Among 9 crystals that contain hafnium, the one sought has a density of 12.6 g/cm³, allowing 0.2 g/cm³. Its density is obtained candidate by candidate with MACE-MPA-0 in MACE 0.3.16. The mean atomic mass of each candidate is already known:

| candidate | structure | mean atomic mass (u) |
|---|---|---|
| ZrHfTiN3 | P-3m1 | 60 |
| HfMo2N3 | P-6m2 | 69 |
| Zr3Hf2O10 | I4/mmm | 53 |
| HfPtGe | half-Heusler | 149 |
| ScHf4AlN2 | P-6m2 | 102 |
| HfTiN | Cmmm | 80 |
| Sr2HfTaO6 | P4/mcc | 63 |
| HfPtSi2 | Pmn2_1 | 107 |
| Ca2ZrHfO6 | Fm-3m | 45 |

Within crystals that contain hafnium, earlier results link a higher mean atomic mass to a higher density in most cases, which guides the choice of candidates. For Ca2ZrHfO6, the first candidate, the calculation gives 5.2 g/cm³. With the result too low, HfPtGe is chosen for its higher mean atomic mass of 149 u. It returns 12.6 g/cm³. Here the crystal that was looked for is found, and no further candidates are needed.